We want to find the pressure at which PbTiO3 (cubic perovskite) has a maximum zone-centre phonon frequency without LO shift of 478.73 cm⁻¹, within 3.00 cm⁻¹. To find it, we use calculations with PBE, carried out in VASP. Calculations are available only at the following settings: 0, 3, 6 and 12 GPa.

The search begins at 0 GPa, where the result is 462.12 cm⁻¹. Since the first run already sat at one end of the range of settings and its value was too low, the remaining candidates all lie on one side of it. Of these, 3 GPa comes next, and it gives 477.86 cm⁻¹. That is close enough to 478.73 cm⁻¹, and the search stops after two runs.